**Finding the right density of states near the Fermi level among crystals of space group P4/mmm that contain ruthenium**

This search goes through 9 crystals of space group P4/mmm that contain ruthenium looking for a density of states near the Fermi level of 0.595 states/eV per atom (tolerance 0.020 states/eV per atom). Each candidate is calculated on its own, using r2SCAN in VASP 6.6.1.

The mean atomic mass of each candidate is already known:

```
candidate	mean atomic mass (u)
Al4Ni3Ru	48.13
AlRu3W2	116.31
Ba2TiRuO6	51.96
TiTa2Ru3	118.83
Ba2ZrRuO6	56.29
Ba2HfRuO6	65.02
TiAlRu2	69.25
La2TiRuO6	52.28
TiRu5W4	128.86
```

The choice is guided by earlier results for crystals of space group P4/mmm that contain ruthenium, where a higher mean atomic mass mostly came with a higher density of states near the Fermi level. The first run is Ba2HfRuO6, giving 0.188 states/eV per atom. That falls short. Trying a higher mean atomic mass with AlRu3W2 (116.31 u) gives 0.768 states/eV per atom. Too high, so we chose TiAlRu2, with a lower mean atomic mass of 69.25 u. It gives 0.587 states/eV per atom. That settles it: this is the crystal we were looking for.